Task: find the biaxial strain in the (100) plane that brings the mean nearest-neighbour distance of AlInP2 (P-4m2) to 2.432 Å (tolerance 0.001 Å). Method: PBE+D3(BJ), program: SIESTA 5.4.2. Admissible settings: 0, +0.8, +1.6 and +2.4 %. No intermediate values can be computed.

The search begins at 0 %, where the value is 2.426 Å. The last result is too low, and stretching a crystal usually moves its atoms apart. Accordingly, +1.6 % is tried next. It yields 2.440 Å. The linear estimate from the last two runs is about +0.69 %. The next run is at the nearest setting, +0.8 %, and gives 2.432 Å. The tolerance is met, so no further run is needed.

All runs are summarised below, in the order of execution.

| strain (%) | mean nearest-neighbour distance (Å) |
|---|---|
| 0 | 2.426 |
| 1.6 | 2.440 |
| 0.8 | 2.432 |